This entry searches 8 crystals that contain germanium for one with a maximum zone-centre phonon frequency without LO shift of 300 cm⁻¹, within 10 cm⁻¹. Each candidate is calculated in turn with MACE-MPA-0 in MACE 0.3.16. The table below gives the known mean atomic mass for each candidate.

```
candidate           mean atomic mass (u)
LiLaZn4Ge4 (P4mm)                   69.8
Zn2CdGeO4 (Pm)                      47.5
SiGe5Sb8 (Pm)                       97.5
Co3NiGe2 (Pm)                       63.5
Ba2MoGeO6 (P4/mmm)                  53.9
Ni2Pt2SiGe (P-6m2)                 101.4
Zn5GeO6 (P3m1)                      41.3
Co3W3SiGe2 (P-6)                   100.2
```

As a guide, earlier results show that crystals that contain germanium with a higher mean atomic mass mostly have a lower maximum zone-centre phonon frequency without LO shift.

1. The first crystal calculated is Zn5GeO6. Its maximum zone-centre phonon frequency without LO shift is 546 cm⁻¹.
2. That is above the target. Next comes SiGe5Sb8, with a higher mean atomic mass of 97.5 u, and it gives 294 cm⁻¹.

So this is the crystal in question, and the search stops after two runs.